Which of 11 films that contain phosphorus has an ionisation energy of 5.3 eV, within 0.1 eV? We answer this by calculating candidates one by one with PBE0@PBE in GPAW 26.7.0. All structures were first relaxed with PBEsol and then used as they were. The table below lists the band gap of each candidate, taken from earlier calculations.

| candidate | crystal structure | film | band gap (eV) |
|---|---|---|---|
| In2AsP(110) | – | 9 Å, P at the surface | 2.131 |
| GaIn2P3(11-20) | P3m1 | 6.1 Å | 1.836 |
| Al2GaP2N(100) | Imm2 | 9.0 Å | 2.344 |
| AlInAsP(010) | Pm | 14.3 Å | 2.175 |
| Ga3SbAsP(010) | Cm | 8.1 Å | 2.221 |
| AlIn2SbP2(010) | Imm2 | 10.6 Å | 1.631 |
| AlInP2(11-20) | R3m | 4.0 Å | 3.433 |
| Ga3As2P(11-20) | P3m1 | 9.9 Å | 2.078 |
| Mg3P2(11-20) | P-3m1 | 12.4 Å | 2.268 |
| Al3GaP4(010) | Cm | 3.9 Å | 3.639 |
| AlGa2AsP2(010) | Imm2 | 7.8 Å | 2.507 |

Since earlier results for films that contain phosphorus show that a larger band gap mostly goes with a higher ionisation energy, this trend serves as a guide in the search.

We begin with Al3GaP4(010), which gives 6.8 eV. The value lies above the target, so the next candidate should have a smaller band gap. We choose GaIn2P3(11-20) (1.836 eV) and obtain 6.0 eV. Since the result is too high, we move to AlIn2SbP2(010), whose band gap of 1.631 eV is smaller. Its result is 5.3 eV. That settles the search: this crystal is the one that was looked for.